Which of 12 crystals that contain lead has a formation energy of -2.4225 eV/atom, within 0.1000 eV/atom? The formation energy is calculated with SevenNet-l3i5 in SevenNet, one candidate at a time. Earlier calculations give the following values of volume per atom for the candidates:

```
candidate	structure	volume per atom (Å³)
BaSrZrPbO6	F-43m	15.565
Ti2SnPbS6	P4/mmm	21.697
Ti2Pb2O5	P4/mmm	14.476
SnPbTeSe	R3m	31.343
HfSi4PbN8	P1	11.406
ScTaPb2O6	P4/mmm	13.818
SiGe2SnPb8	I4/mmm	31.648
ZrHf2Pb3O9	Amm2	14.793
La6SnPb	P4/mmm	32.448
TaReSi2Pb2	C2/m	18.239
ZnPbTeSe	R3m	29.783
LiLaTi4Pb2O12	I4/mmm	12.159
```

Earlier results for crystals that contain lead show that a larger volume per atom mostly goes with a higher formation energy. This guides the choice among the candidates.

Starting with ZnPbTeSe gives -0.3664 eV/atom.

This is too high, so a crystal with a smaller volume per atom comes next: ZrHf2Pb3O9, with 14.793 Å³. It gives -2.5242 eV/atom.

A straight line through the last two points calls for a volume per atom of about 15.499 Å³. BaSrZrPbO6, whose volume per atom is 15.565 Å³, comes nearest and gives -2.4427 eV/atom.

The result is within the tolerance, and this crystal is the one sought.